The question here: at what biaxial strain in the (001) plane does the mean nearest-neighbour distance of MgZn2O3 (Cm) reach 2.004 Å, within 0.002 Å? We answer it with PBE calculations in VASP. Keep in mind that the runs are limited to -2, -1, 0, +1 and +2 %.

The first run, at +2 %, gives 2.011 Å. We are too high at the moment. Recall that stretching a crystal usually moves its atoms apart. Following that, we try +1 % next, which gives 2.003 Å. This is within the tolerance, and no further runs are needed. Between the runs, interpolation suggests 2.004 Å is reached precisely at about +1.12 %.